### Search over biaxial strain in the (100) plane for a chosen strain normal to the plane of Si3Ge (Fmm2)

Calculations with PBE in GPAW were used to find at which biaxial strain in the (100) plane the strain normal to the plane of Si3Ge (Fmm2) came to -0.45 %, within 0.09 %. The runs were restricted to the following settings: -2, -1, +1 and +2 %.

The run at -2 % came first and gave 1.04 %.
The value so far was too high. Since a crystal that is stretched in a plane usually gets thinner across it, the next run used -1 %, which gave 0.48 %.
The straight line through the two most recent results crossed the target near +0.7 %. At +1 %, the nearest available setting, the result was -0.42 %.
This lay within the tolerance, and no further settings were tried.